Problem: at which shear strain between [11-20] and [1-100] does the mean nearest-neighbour distance of Sc2Al2InN5 (R-3m) reach 2.132 Å, to within 0.002 Å? We answer this with PBE calculations in VASP. Keep in mind that calculations are available only at 0, +1.5, +3 and +4.5 %, so the answer has to be one of these settings.

The first run, at +3 %, gives 2.142 Å. Since the result lies above the target and a single run shows no trend, we add a run at +4.5 %. It gives 2.131 Å. That is close enough to the target of 2.132 Å, and the search ends after two runs.